## Adjusting strain along [001] under uniaxial stress to reach a target density in Fe3CoNiPd (Cm)

This search looks for the strain along [001] under uniaxial stress that brings the density of Fe3CoNiPd (Cm) to 8.875 g/cm³ within 0.004 g/cm³. All runs use SevenNet-l3i5 in SevenNet. The available settings are -1.2, 0, +1.2 and +2.4 %, and runs at settings in between are not possible.

A first run at 0 % comes out at 8.841 g/cm³.

Our value at this stage is too low, and stretching a crystal usually lowers its density. The next setting is therefore -1.2 %, with a result of 8.874 g/cm³.

Here the result falls within the tolerance around the target 8.875 g/cm³, and the search ends.